Target band gap of Cd4TeSe3 (P3m1) and the corresponding strain along [0001] under uniaxial stress

We require the strain along [0001] under uniaxial stress that brings the band gap of Cd4TeSe3 (P3m1) to 0.39 eV (tolerance 0.01 eV). Runs were made with the unnamed code at the r2SCAN+SOC level. Structural relaxation was carried out separately, with r2SCAN, prior to these calculations. Only the settings -3, -1.5, 0 and +1.5 % are available for calculation.

Starting at 0 %, the value obtained is 0.31 eV. Too low, and the direction is not yet known, so a second point was taken at -3 %, giving 0.45 eV. Drawing a straight line through the two most recent results puts the target near -1.7 %. At -1.5 %, the closest available setting, the result is 0.38 eV. This is within tolerance of the target, so the search ends after three runs.